Which of 12 crystals that contain antimony reaches a maximum zone-centre phonon frequency without LO shift of 244.92 cm⁻¹ within 6.00 cm⁻¹? We answer this by calculating each candidate in turn with PBEsol in SIESTA 5.4.2. Previous calculations supply the bulk modulus for each candidate, listed here.

| candidate | structure | bulk modulus (GPa) |
|---|---|---|
| Al2SbAs | P3m1 | 61.1 |
| AlSb | zinc blende | 54.3 |
| AlGaSbAs | Pmm2 | 58.8 |
| TlSbPBr | R3m | 36.0 |
| RbLi2Sb | Heusler | 26.0 |
| Ba2AlSbO6 | P4/mmm | 149.2 |
| GaIn2Sb2As | Imm2 | 48.9 |
| CaZn2SbAs | P3m1 | 57.8 |
| GaInSb2 | P3m1 | 45.5 |
| GaSb | wurtzite | 49.8 |
| AlGaSbAs | P3m1 | 60.7 |
| LiCuSb | P6_3mc | 61.8 |

Earlier work on crystals that contain antimony shows the maximum zone-centre phonon frequency without LO shift mostly rising together with the bulk modulus, so candidates with a higher bulk modulus are expected to have a higher maximum zone-centre phonon frequency without LO shift.

The first candidate is Al2SbAs, and its maximum zone-centre phonon frequency without LO shift comes out as 357.30 cm⁻¹. The result exceeds the target. We therefore pick TlSbPBr, whose bulk modulus is lower at 36.0 GPa, and obtain 282.14 cm⁻¹. Too high. The next candidate, RbLi2Sb, has a lower bulk modulus (26.0 GPa) and yields 248.29 cm⁻¹. That matches the target of 244.92 cm⁻¹, and the search stops after three runs.